Exercise: a search through crystals that contain calcium for a chosen effective hole mass

Using PBE in VASP, we look for a crystal with an effective hole mass of 1.392 mₑ, within 0.050 mₑ, among 9 crystals that contain calcium. The candidates are calculated one by one. Earlier calculations give the band gap of each candidate, listed in the table below.

| candidate | structure | band gap (eV) |
|---|---|---|
| CaPbS2 | R-3m | 1.75 |
| Ca4SO3 | Pm-3m | 2.87 |
| Ca6SbAsN2 | Fm-3m | 0.56 |
| Ca2Mg4Bi3As | Cm | 0.45 |
| Sr3CaNb2O9 | P-3m1 | 2.94 |
| SrCaGe | Pnma | 0.45 |
| CaZn2N2 | P-3m1 | 0.63 |
| CaLaAlO4 | I4mm | 3.05 |
| Ca2SnTeO6 | C2/m | 1.34 |

For crystals that contain calcium, a larger band gap mostly goes with a larger effective hole mass, according to earlier results. This helps us decide which candidate to try.

Starting with Ca2SnTeO6, we get an effective hole mass of 1.100 mₑ.

Too low. Next is CaPbS2, whose band gap is larger, at 1.75 eV. Its result is 0.342 mₑ.

Unexpectedly, CaPbS2 lands further from the target than before. The band gap alone does not decide the result. We keep searching. Since we are below the target, we move to a larger band gap and try CaLaAlO4, with a band gap of 3.05 eV. This gives 1.401 mₑ.

That is close enough to the target of 1.392 mₑ, so the search ends with this crystal after three runs.